## Setting the volume per atom of Y2SiGeO7 (Cm) by variation of strain along [001] under uniaxial stress

Target for this series: a volume per atom of 13.94 Å³ for Y2SiGeO7 (Cm), within 0.01 Å³, by adjusting the strain along [001] under uniaxial stress. Calculations are done with SevenNet-0 in SevenNet. Only the settings -1.5, 0, +1.5 and +3 % were available for the calculations.

A first calculation was made at +1.5 %. It gave 14.06 Å³.

The present result is too high, and because stretching a crystal usually gives it more volume, the appropriate side of the range is clear. The next run, at -1.5 %, returned 13.94 Å³. The target is thus met within the tolerance, and the search concludes.